Screening crystals that contain selenium for a set value of minimum direct gap

Candidates from a set of 9 crystals that contain selenium are calculated in turn, with r2SCAN in GPAW, until one has a minimum direct gap within 0.1 eV of 1.5 eV. The geometries come from an earlier relaxation with PBEsol. The table gives the known mean atomic mass for every candidate.

| candidate | structure | mean atomic mass (u) |
|---|---|---|
| MgZnSe2 | P3m1 | 62 |
| Ba3Te2Se | P-6m2 | 124 |
| TiAg4Se2S2 | P-42_1m | 78 |
| Sr4SeS3 | Pm-3m | 66 |
| Na2Se | antifluorite | 42 |
| SrLi4Se2I2 | P4/mmm | 59 |
| ZnHgSeS | P3m1 | 94 |
| MgPbSeS | R3m | 86 |
| MgHgTeSe | P3m1 | 108 |

Among crystals that contain selenium, a higher mean atomic mass has mostly gone with a smaller minimum direct gap in earlier results. The choice of candidates follows this.

The first candidate is MgHgTeSe. Its minimum direct gap comes out as 0.4 eV. A value below the target calls for a lower mean atomic mass. The choice is MgPbSeS, whose mean atomic mass is 86 u, and its result is 1.6 eV. The result matches the target of 1.5 eV within the tolerance. This crystal is the one looked for.